## Data on IrO2 (rutile): biaxial strain in the (001) plane and the resulting mean nearest-neighbour distance

Runs with PBEsol in VASP are used to find the biaxial strain in the (001) plane at which IrO2 (rutile) has a mean nearest-neighbour distance of 1.9887 Å, to within 0.0030 Å. Calculations are available only at the following settings: -2.4, -1.2, 0, +1.2 and +2.4 %.

Starting at +1.2 %, the result is 1.9735 Å.

As the result to date is too low, and because stretching a crystal usually moves its atoms apart, the search moves to +2.4 %. This gives 1.9882 Å. The result agrees with the target of 1.9887 Å within the tolerance, so the search stops here.